Locating the biaxial strain in the (0001) plane at which Y (hcp) attains a given volume per atom

This section reports on a search for the biaxial strain in the (0001) plane at which Y (hcp) attains a volume per atom of 31.055 Å³, with a tolerance of 0.100 Å³. All runs use PBEsol in VASP 6.6.1. The available settings are limited to -1.2, 0, +1.2 and +2.4 %, and calculations at intermediate values are not possible.

The initial run was made at 0 % and produced 31.264 Å³. Because stretching a crystal usually gives it more volume, a value that is too high indicates which side of the range to pursue. The run at −1.2 % was chosen on that basis and yields 30.736 Å³. No setting meets the tolerance. The neighbouring settings −1.2 % and 0 % give results on either side of the target of 31.055 Å³, but neither lies close enough to it. The closer of the two is 0 %, at 31.264 Å³. Linear interpolation between the two results places the target at approximately −0.5 %.